We want to find the biaxial strain in the (0001) plane at which CuAuSn2 (R3) has a volume per atom of 21.17 Å³, give or take 0.04 Å³. To do so, we run calculations with r2SCAN in VASP. It helps to keep in mind that the calculations cover just -1, 0, +1 and +2 %, and nothing beyond these settings.

A first calculation at +2 % yields 21.46 Å³. It is known that stretching a crystal usually gives it more volume. Because the result obtained so far is too high, the next run uses +1 %, and it yields 21.15 Å³. This result is within the tolerance, which brings the search to an end.